Among 14 crystals that contain carbon, the one sought has a band gap of 9.1 eV, allowing 0.3 eV. Its band gap is obtained candidate by candidate with G0W0@PBE in VASP. The geometries used here come from an earlier relaxation with r2SCAN.

Known values of mean atomic mass for all candidates are listed below.

```json
[
  {"candidate": "Si2GeC (I-42d)", "mean atomic mass (u)": 35.2},
  {"candidate": "HfSiC2 (R3m)", "mean atomic mass (u)": 57.6},
  {"candidate": "CO2 (P6_422)", "mean atomic mass (u)": 14.7},
  {"candidate": "SrC2 (I4/mmm)", "mean atomic mass (u)": 37.2},
  {"candidate": "KSrCO3F (P-6m2)", "mean atomic mass (u)": 29.4},
  {"candidate": "NaCNO (R3m)", "mean atomic mass (u)": 16.3},
  {"candidate": "SnC (P6_3mc)", "mean atomic mass (u)": 65.4},
  {"candidate": "TiSiC2 (P3m1)", "mean atomic mass (u)": 25.0},
  {"candidate": "RbZnCO3F (P-6m2)", "mean atomic mass (u)": 32.8},
  {"candidate": "NaZnCO3F (P-6m2)", "mean atomic mass (u)": 23.9},
  {"candidate": "Ag2CO3 (P2_1/m)", "mean atomic mass (u)": 46.0},
  {"candidate": "ZnCdC2O6 (R-3)", "mean atomic mass (u)": 29.8},
  {"candidate": "NaSeCN (R3m)", "mean atomic mass (u)": 32.0},
  {"candidate": "CaZnC2O6 (R-3)", "mean atomic mass (u)": 22.5}
]
```

Within crystals that contain carbon, earlier results link a higher mean atomic mass to a smaller band gap in most cases, which guides the choice of candidates.

Starting with KSrCO3F gives 6.8 eV. Since the result falls short of the target, CO2 follows, its mean atomic mass being lower at 14.7 u. The result is 9.3 eV. This crystal matches the target of 9.1 eV and is the one that was looked for. The search ends after two runs.